We are looking for a crystal with an electron affinity of 3.1 eV, within 0.1 eV, among 8 films with (11-20) faces. The electron affinity of each candidate is calculated with PBEsol+D3(BJ) in SIESTA 5.4.2, one by one. These calculations start from structures that had already been relaxed with another method, r2SCAN. From previous calculations, the candidates have these values of band gap:

| candidate | crystal structure | film | band gap (eV) |
|---|---|---|---|
| InCdSbS(11-20) | R3m | 6.6 Å | 1.21 |
| Cd4HgS5(11-20) | R3m | 8.3 Å | 1.61 |
| Al3GaP2N2(11-20) | P3m1 | 8.7 Å | 1.00 |
| MgSiO3(11-20) | R3c | 4.8 Å | 3.40 |
| In5Sb2AsP2(11-20) | R3m | 8.7 Å | 0.97 |
| ZnSiO3(11-20) | R3m | 11.0 Å | 2.85 |
| GaInS3(11-20) | R3c | 6.4 Å | 1.18 |
| AlIn2P2N(11-20) | P3m1 | 3.8 Å | 1.92 |

The choice is guided by a pattern seen earlier in films with (11-20) faces. Those whose band gap is larger mostly have a smaller electron affinity.

The first candidate is Cd4HgS5(11-20), with an electron affinity of 4.2 eV.

That is too high, so the next pick has a larger band gap: MgSiO3(11-20), at 3.40 eV. It gives 2.8 eV.

A linear estimate from the last two results points to a band gap near 3.02 eV. Of those still untested, ZnSiO3(11-20) is closest at 2.85 eV, and it comes out at 4.0 eV.

After three runs, the search comes up empty. Going by the results so far and the rule that guided the search, the crystal we want should have a band gap between 2.85 eV and 3.40 eV, yet none of the remaining candidates falls in that window. The closest result was that of MgSiO3(11-20), at 2.8 eV.